We want the mean nearest-neighbour distance of YSc4N5 (Immm) to come to 2.273 Å, within 0.003 Å, and ask which biaxial strain in the (001) plane achieves this. The answer comes from PBE calculations in Quantum ESPRESSO. We can carry out runs at -3, -1.5, 0, +1.5 and +3 % and at no other settings.

Our first calculation is made at 0 %. It gives 2.256 Å. So far the value is too low. Physics gives a clear hint here: stretching a crystal usually moves its atoms apart. Following that hint, we move to +1.5 % and obtain 2.273 Å. That is close enough to the target of 2.273 Å, so we stop.